Among 12 crystals that contain bismuth, one is to be found whose longitudinal speed of sound equals 3.73 km/s within a tolerance of 0.06 km/s. The candidates are calculated one after another, with PBEsol in the unnamed plane-wave code. For all candidates, the mean atomic mass is known in advance. The values are as follows.

| candidate | mean atomic mass (u) |
|---|---|
| LuBi2ClO4 (P4/mmm) | 86.55 |
| NaHf2BiO6 (R3) | 68.49 |
| In2BiSbTe4 (C2/m) | 133.85 |
| SrBiBrO2 (Cmcm) | 81.70 |
| Ba8Bi4H2O (I4/mmm) | 130.17 |
| BaSrLi2Bi2 (P-3m1) | 109.46 |
| CaCuBi (half-Heusler) | 104.20 |
| LiIn2BiSe2 (I-4m2) | 100.58 |
| AgPtBi2 (P-3m1) | 180.23 |
| Al2In2BiP3 (Amm2) | 73.19 |
| LaAg2BiSe2O2 (P4mm) | 94.20 |
| YBi2ClO4 (P4/mmm) | 75.79 |

Earlier results for crystals that contain bismuth show a tendency for a higher mean atomic mass to go with a lower longitudinal speed of sound, and this tendency guides the search.

NaHf2BiO6 is calculated first. The result is 5.02 km/s.

Since the result exceeds the target, the next candidate should have a higher mean atomic mass. Ba8Bi4H2O is chosen (130.17 u), and 3.09 km/s is obtained.

Drawing a straight line through the two most recent results places the target near a mean atomic mass of 109.72 u. The candidate closest to this is BaSrLi2Bi2 (109.46 u), which yields 3.22 km/s.

This is too low, so a crystal with a lower mean atomic mass is taken next: LuBi2ClO4, whose mean atomic mass is 86.55 u. It gives 3.89 km/s.

A straight line through the last two results puts the target at a mean atomic mass of about 92.02 u. Of the remaining candidates, LaAg2BiSe2O2 comes nearest (94.20 u), and it gives 3.82 km/s.

From a linear estimate based on the last two results, the target should be met at a mean atomic mass near 104.04 u. The closest candidate left is CaCuBi, with 104.20 u, for which 3.71 km/s is obtained.

This crystal is therefore the one sought, and the search is ended.